**Searching single layers that contain tellurium for a chosen effective electron mass**

Among 10 single layers that contain tellurium, we look for one whose effective electron mass is 0.32 mₑ, give or take 0.01 mₑ, using r2SCAN+rVV10 in the unnamed plane-wave code to calculate one candidate after another. The following table lists the minimum direct gap of the candidates, known from earlier calculations.

```
candidate   minimum direct gap (eV)
BiSbTe3                        1.21
MoTe2                          1.17
MoTe4Br                        1.33
WMoTe4                         1.17
ScInTe3                        1.00
Bi2Te3                         1.49
Bi3SbTe5Se                     1.34
WTe2                           1.18
PbBi2Te4                       1.53
SnBiSbTe4                      0.90
```

Within single layers that contain tellurium, earlier results link a larger minimum direct gap to a smaller effective electron mass in most cases. That link steers the choice. First up is BiSbTe3, which gives 0.11 mₑ. That is too low, so the next candidate should have a smaller minimum direct gap: ScInTe3, at 1.00 eV. It gives 0.32 mₑ. The value lies within the tolerance, which makes this crystal the answer to the search.